At which biaxial strain in the (111) plane does the density of SiGe3C4 (P-43m) reach 5.60 g/cm³, within 0.03 g/cm³? We answer this with a series of PBEsol calculations in VASP. Only the settings -3, -1.5, 0, +1.5 and +3 % were available for the calculations, and any answer must be drawn from them.

The search opens with a run at -1.5 %, which gives 5.46 g/cm³. The value so far was too low. Because stretching a crystal usually lowers its density, the next run used -3 %, which gave 5.60 g/cm³. This lies within the tolerance, so the search ends here.